The task: find the biaxial strain in the (001) plane that gives SnC (zinc blende) a maximum zone-centre phonon frequency without LO shift of 539.3 cm⁻¹, within 2.0 cm⁻¹. We use PBEsol in GPAW. The available runs use -1.5, 0, +1.5 and +3 %, and nothing lies in between.

The first run, at 0 %, gives 556.5 cm⁻¹. The result lies above the target, and one run leaves the direction open. We therefore calculate at +1.5 % and find 547.9 cm⁻¹. The last two runs, joined by a straight line, point to about +3.0 %. At +3 %, the nearest available setting, we find 538.3 cm⁻¹. The search ends here, since the result matches 539.3 cm⁻¹ within the tolerance.